The goal: among 16 crystals that contain silver, find an elastic constant C12 of 54 GPa. Within 5 GPa is fine. The elastic constant C12 comes from PBE, run in VASP 6.6.1, candidate by candidate. Earlier calculations gave the formation energy for every candidate. The table lists them.

| candidate | structure | formation energy (eV/atom) |
|---|---|---|
| TaAgS3 | R3c | -0.5367 |
| ScAlAg2O4 | P-3m1 | -2.0761 |
| MgAlAg2 | Heusler | -0.1865 |
| Ag2F | CdI2 type | -0.7097 |
| TiAl2Ag | Heusler | -0.0744 |
| AlCoAgPt | P4mm | -0.1568 |
| AgAuPb2 | Heusler | 0.0337 |
| AlCoAgRu | F-43m | 0.1426 |
| AgAu | R-3m | -0.0452 |
| NaAg3Cl4 | P-43m | -0.7990 |
| HfAg3 | Cu3Au type | 0.2117 |
| InAgAu3 | P3m1 | -0.0713 |
| Cs2LaAgCl6 | Fm-3m | -1.9052 |
| Li7Ag2N3 | R-3m | -0.2592 |
| AlNiAgRu | F-43m | 0.0217 |
| Ag2O | Pn-3m | -0.1181 |

Earlier results on crystals that contain silver tell us something. Formation energies and elastic constants C12 mostly rise together there. A higher formation energy points to a higher elastic constant C12. That guides the search. Start with HfAg3. It comes out at 95 GPa. That's above the target. We go for a lower formation energy: TaAgS3, with -0.5367 eV/atom. Result: 66 GPa. The straight line through the last two results hits the target near -0.8464 eV/atom in formation energy. Of the crystals left, NaAg3Cl4 is nearest, with -0.7990 eV/atom. It comes out at 25 GPa. A linear estimate from the last two results says: formation energy near -0.6135 eV/atom. The nearest candidate left is Ag2F, with -0.7097 eV/atom. Result: 57 GPa. This crystal fits. The search ends here.